Out of 13 crystals of four elements, which one has a mean nearest-neighbour distance of 2.27 Å, within 0.03 Å? We calculate mean nearest-neighbour distance one candidate at a time with TM in VASP. For guidance, this is the known mean atomic mass of each candidate:

| candidate | mean atomic mass (u) |
|---|---|
| PtIrWMo (Pmmm) | 167 |
| La4SnPb3O4 (I4mm) | 113 |
| Ba2ZrTiO6 (Fm-3m) | 51 |
| MgZrAlIr (F-43m) | 84 |
| ZrHfTiN3 (Imm2) | 60 |
| ZrTiNbN3 (Imm2) | 46 |
| ZrV3CN3 (Amm2) | 37 |
| BaTiGaIr (F-43m) | 112 |
| La4Sn3PbO4 (I4mm) | 99 |
| K2NbRuO6 (Fm-3m) | 37 |
| Ba2ZrPbO6 (Fm-3m) | 67 |
| LuAl2GaO6 (P4/mmm) | 39 |
| TaNbIn2O8 (P2) | 53 |

Looking at earlier results for crystals of four elements, we see that a higher mean atomic mass usually comes with a larger mean nearest-neighbour distance. That tells us where to look. First up is K2NbRuO6: 2.12 Å. Since the result is below the target, we pick TaNbIn2O8 with its higher mean atomic mass of 53 u. That gives 1.96 Å. So TaNbIn2O8 took us further from the target, even though mean atomic mass said otherwise. Mean atomic mass is only a rough guide, and the search continues. Since the result is below the target, we pick MgZrAlIr with its higher mean atomic mass of 84 u. That gives 2.77 Å. The linear estimate from the last two results says mean atomic mass should be about 65 u. We take Ba2ZrPbO6, with 67 u, the closest left, and get 2.28 Å. This one meets the target of 2.27 Å within the tolerance, which makes it the crystal we were after.